Using LDA in CP2K 2026.2, we look for the biaxial strain in the (001) plane at which SnSiO4 (Cmmm) reaches a volume per atom of 9.415 Å³, allowing 0.010 Å³ either way. Runs can only be done at the following settings: -1.5, -1, -0.5 and 0 %.

We start at -1 % and get 9.477 Å³. We know that stretching a crystal usually gives it more volume. With the current value too high, that points toward -1.5 %, which comes out at 9.414 Å³.

With that, the result is inside the tolerance and no further runs are needed. If we interpolate between the runs, the value would be exactly 9.415 Å³ at about -1.492 %.